Screening crystals that contain nitrogen for a target band gap

Which of 15 crystals that contain nitrogen reaches a band gap of 4.67 eV, within 0.20 eV? Candidates are calculated one after another with r2SCAN in VASP.

For each candidate, the volume per atom is available from earlier calculations. The values are as follows.

```
candidate    structure  volume per atom (Å³)
GaN        zinc blende                  11.4
ScAl7N8           P3m1                  10.9
Si3N4            I-43d                   9.6
Al2BN3            P3m1                   9.0
Hf3N4            Fd-3m                  13.1
Y3AlN4              Pm                  15.7
GaAlN2            P3m1                  10.9
Ga2PN             R-3m                  12.9
ScAl3N4             Cm                  11.3
GaAl3N4           Pmm2                  10.7
H7NF4              R3c                   8.3
Al2GaN3             Cm                  10.7
H3C5I2N           Fmm2                  17.3
SiN           wurtzite                   9.7
YN           CsCl type                  13.3
```

In earlier results for crystals that contain nitrogen, the volume per atom and the band gap mostly move in opposite directions. A candidate with a larger volume per atom is therefore expected to have a smaller band gap.

The first candidate is ScAl3N4, with a band gap of 4.28 eV. The result is below target. Next is ScAl7N8, with a smaller volume per atom of 10.9 Å³, giving 4.69 eV. The result lies within the tolerance, so the search stops at this crystal.